# Identification of a crystal with a given density among crystals of space group R3m

This entry searches 14 crystals of space group R3m for a density of 4.618 g/cm³, allowing a deviation of 0.070 g/cm³. Each candidate is calculated separately with MS0 in VASP 6.6.1. The following table gives the mean atomic mass of every candidate, which is available beforehand:

```
candidate    mean atomic mass (u)
Zn2HgS3                        71
Ga2In2AsN3                     61
BaZrPI                         97
SrZrPI                         84
KNbO3                          36
Ga2In2Sb3As                   101
Ga2In2AsP3                     67
MgZn2S3                        42
In7As3P4                       82
K2TaNbO6                       45
GeSnSeS                        76
SnTe                          123
CaZrPI                         72
ZrPbPI                        114
```

Among crystals of space group R3m, a higher mean atomic mass has generally gone together with a higher density in earlier results, and the search makes use of this.

The search begins with Ga2In2Sb3As. Its density is calculated to be 5.530 g/cm³.

As the result exceeds the target, the next candidate should have a lower mean atomic mass. CaZrPI, with 72 u, gives 4.640 g/cm³.

This crystal is the one sought, and the search concludes after two runs.